## Which strain along [100] under uniaxial stress gives ZnAg2C4S4N4 (C2/c) the wanted transverse strain

We searched for the strain along [100] under uniaxial stress that gave ZnAg2C4S4N4 (C2/c) a transverse strain of 0.33 %, within 0.07 %. The calculations used PBEsol in VASP. We could run the calculations at -1.5, -0.75, +0.75 and +1.5 % and at no other settings.

A first run at +0.75 % came out at -0.35 %. So far the result was too low. It is known that a crystal that is stretched in one direction usually shrinks across it. That pointed to -1.5 % as the next setting. The run gave 0.74 %.

A linear estimate put the target at about -0.65 %. The next run used -0.75 %, the nearest setting. Result: 0.35 %. This was within the tolerance. The search stopped.

The table shows each run in turn, from the first to the last.

| strain (%) | transverse strain (%) |
|---|---|
| 0.75 | -0.35 |
| -1.5 | 0.74 |
| -0.75 | 0.35 |